Among 11 crystals of two elements, the one with a mean nearest-neighbour distance of 2.71 Å, within 0.04 Å, was sought. The mean nearest-neighbour distance was calculated for one candidate at a time at the LDA level with VASP 6.6.1.

The following table gives the known mean atomic mass for each candidate.

| candidate | mean atomic mass (u) |
|---|---|
| CoGe (zinc blende) | 66 |
| IrS2 (rutile) | 85 |
| BiSe (P-3m1) | 144 |
| MgSn (Pmmn) | 72 |
| V2O5 (P2_1/m) | 26 |
| ZnPd3 (P6_3/mmc) | 96 |
| Co2C (Pnnm) | 43 |
| NbMo2 (I4/mmm) | 95 |
| Co3Cu2 (Immm) | 61 |
| Gd2O3 (P-3m1) | 72 |
| WO3 (P4/ncc) | 58 |

Earlier results for crystals of two elements show that those with a higher mean atomic mass mostly have a larger mean nearest-neighbour distance. This trend was used to guide the choice of candidates. The first candidate was CoGe, for which a mean nearest-neighbour distance of 2.23 Å was obtained. A crystal with a higher mean atomic mass was required, since the result was too low. For ZnPd3, with 96 u, the calculation yielded 2.68 Å. With this value, the crystal sought was found, and no further candidates were examined.